Search among crystals that contain oxygen for a given refractive index at 589 nm

We search 10 crystals that contain oxygen for a refractive index at 589 nm of 1.90, within 0.03. One candidate is calculated at a time, with HSE06 in VASP 6.6.1.

Earlier calculations give the minimum direct gap of every candidate. The values are listed below.

| candidate | minimum direct gap (eV) |
|---|---|
| GeCO4 (I-4) | 7.5 |
| Li3TaO4 (I-43m) | 6.1 |
| La2ScAlO6 (R-3) | 6.2 |
| Ba3SnO4 (Amm2) | 3.2 |
| SiO2 (P3_221) | 8.0 |
| W3MoO12 (I4mm) | 1.5 |
| KO (P4_2/mnm) | 3.2 |
| BaTiO3 (P4mm) | 3.8 |
| Rb2KNb3O9 (P3m1) | 4.3 |
| Ba2TaBiO6 (C2/m) | 3.6 |

The choice follows a trend seen in earlier results for crystals that contain oxygen. When the minimum direct gap is larger, the refractive index at 589 nm is mostly lower. We start with SiO2. It gives 1.48. Too low. We pick a candidate with a smaller minimum direct gap, Li3TaO4 (6.1 eV). The result is 1.89. This crystal meets the target of 1.90. The search ends here.